Using PET-MAD-S 1.6 in UPET, runs at several settings of the pressure are made until the mean nearest-neighbour distance of LaAlO3 (R-3c) lies within 0.0008 Å of 2.0220 Å. The available settings are limited to 0, 2, 4 and 8 GPa.

At 0 GPa, the first run yields 2.0268 Å. So far the value is too high. The next setting, 4 GPa, is chosen on the side indicated by the fact that pressure usually brings the atoms closer together, and it gives 2.0174 Å.

Drawing a straight line through the last two results gives about 2.0 GPa for the target. We use 2 GPa, the nearest available setting, and obtain 2.0218 Å. The result lies within the tolerance, so the search stops here.